# CoB (Pnma): setting the volume per atom with the share of Co replaced by Mn

At what share of Co replaced by Mn does the volume per atom of CoB (Pnma) come to 8.318 Å³, within 0.030 Å³? Calculations with SevenNet-0 in SevenNet answer this. The available settings are limited to 0, 25, 50, 75 and 100 %.

Starting at 50 %, the result is 7.960 Å³. The result falls short of the target, but one point alone gives no direction. A second run at 100 % yields 8.334 Å³. This is close enough to the target, and no further runs are needed. An interpolation between the runs puts exactly 8.318 Å³ at about 97.9 %.